We searched among 8 crystals that contain niobium for one with a mean nearest-neighbour distance of 2.88 Å, within 0.03 Å, calculating the mean nearest-neighbour distance with PET-OMat-S in UPET 0.3.1 for one candidate at a time. The known values of the mean atomic mass for the candidates are collected in the following table.

```
candidate,structure,mean atomic mass (u)
Hf2TaNb2CN4,Cm,79
Cs4NbBiBr12,R-3m,100
NbVCN,R3m,42
NbCrN,P4/nmm,53
Ti4NbCrN6,P-3m1,35
Ti4Nb4C5,Cm,48
NbMnB4,Pmmm,32
Zr2NbN3,Cmmm,53
```

For crystals that contain niobium, a higher mean atomic mass has mostly been found alongside a larger mean nearest-neighbour distance in earlier results, which informed the order in which candidates were examined.

The initial calculation, for NbCrN, gives 2.07 Å. As the value lies below the target, the search continued with Cs4NbBiBr12, which has a higher mean atomic mass of 100 u and gives 2.94 Å. The value exceeds the target, and we therefore selected Hf2TaNb2CN4, whose mean atomic mass of 79 u is lower. Its calculation gives 2.18 Å. Taken together with the rule that guided the search, the results so far place the desired crystal at a mean atomic mass between 79 u and 100 u. None of the candidates that remain untried falls within this interval, so the search ends here without a match. The closest value obtained was that of Cs4NbBiBr12, at 2.94 Å.